In this exercise, the thickness of a film with (110) faces is varied until the minimum direct gap of HfC (zinc blende) equals 0.445 eV within 0.002 eV. The values are calculated with revTPSS using VASP 6.6.1. The geometries were not optimized anew: they had been relaxed beforehand with PBE. The admissible settings for a run are 3.6, 7.1, 10.7 and 14.3 Å. No other values can be treated.

A first calculation at 7.1 Å gives a value of 0.477 eV. Because the value is too high and its dependence on the setting is not yet known, a second run follows at 3.6 Å. It gives 0.864 eV. The value has moved the wrong way, so the next setting, 10.7 Å, lies on the other side. It gives 0.446 eV. The result therefore meets the target within the tolerance. In total, three runs were needed.